This search goes through 11 crystals that contain nitrogen, calculating the band gap of each in turn with LDA in CP2K 2026.2, until one reaches 4.025 eV within 0.070 eV. Prior to these calculations, PBE was used to relax the structures. Each candidate's mean atomic mass is known in advance and listed below.

| candidate | structure | mean atomic mass (u) |
|---|---|---|
| Zr5CN4 | I4/mmm | 52.4 |
| GaInAsN | R3m | 68.4 |
| YSc2AlN4 | I-4m2 | 32.7 |
| Al3In4BN8 | Cm | 41.4 |
| Ga8PN7 | Fm-3m | 42.9 |
| Sc6InN7 | R-3m | 34.5 |
| YAl3N4 | C2/m | 28.2 |
| Sc2AlGaIn2N6 | Cm | 41.7 |
| YScN2 | P4/mmm | 40.5 |
| GaFeNi2N | P4/mmm | 51.4 |
| Si3N4 | P6_3/m | 20.0 |

Guiding the choice is a trend from earlier results for crystals that contain nitrogen: those with a higher mean atomic mass mostly have a smaller band gap.

1. With GaFeNi2N as the starting point, the result is 0.000 eV.
2. Too low. Turning to a lower mean atomic mass, the next candidate is Si3N4 (20.0 u), which gives 3.994 eV.

With a result matching 4.025 eV, this crystal is the one looked for. It took two runs.